This section records a search for the biaxial strain in the (001) plane at which the density of SrHfBi2Sb4 (P4/mmm) equals 8.759 g/cm³ to within 0.009 g/cm³. All runs used PBEsol in VASP 6.6.1. My runs can be set up at 0, +1, +2 and +3 % and nowhere else.

At +1 %, the first run gives 8.913 g/cm³. So far the value is too high. Since stretching a crystal usually lowers its density, I moved to +3 %, which gives 8.759 g/cm³. That is close enough to 8.759 g/cm³. The search ends at +3 %, with 8.759 g/cm³.